Which pressure brings the lattice parameter a of MgNiBi (half-Heusler) to 6.208 Å, within 0.004 Å? Calculations with CHGNet 0.3.0, carried out in the chgnet package, settle this. Calculations can be run only at the settings 0, 1, 2 and 3 GPa.

At 0 GPa, the calculation yields 6.266 Å. At this stage the value is too high. Because pressure usually shortens the lattice parameters, the search moves to 2 GPa. The result is 6.208 Å. The result falls within the tolerance around the target. The search is complete after two runs.